At which biaxial strain in the (0001) plane does the volume per atom of ScGaIn4N6 (P3m1) reach 15.300 Å³, within 0.020 Å³? Calculations with SevenNet-0 in SevenNet answer this. Each run must use one of the following settings: 0, +0.5, +1 and +1.5 %.

At 0 %, the first calculation gives 15.104 Å³.

The value is too low, and stretching a crystal usually gives it more volume. The next setting is therefore +1 %, with a result of 15.268 Å³.

The direction was right but the step too short. Going further, to +1.5 %, gives 15.347 Å³.

The results for +1 % and +1.5 % bracket 15.300 Å³, and no setting lies between them. Both miss the tolerance. +1 % is the closer, at 15.268 Å³. A straight line through the two results crosses the target at about +1.20 %.